Using VASP 6.6.1 with r2SCAN+D3(BJ), runs for ReSeS (P-3m1) at different values of biaxial strain in the (0001) plane are made until the density of states near the Fermi level comes within 0.02 states/eV per atom of 0.85 states/eV per atom. Runs can be done at 0, +1, +2 and +3 % only.

First run at 0 %: 0.74 states/eV per atom. Since the opening run already used the extreme setting and fell short, the search can only move one way from here. Running +1 % next: 0.84 states/eV per atom. This meets the tolerance. Search finished.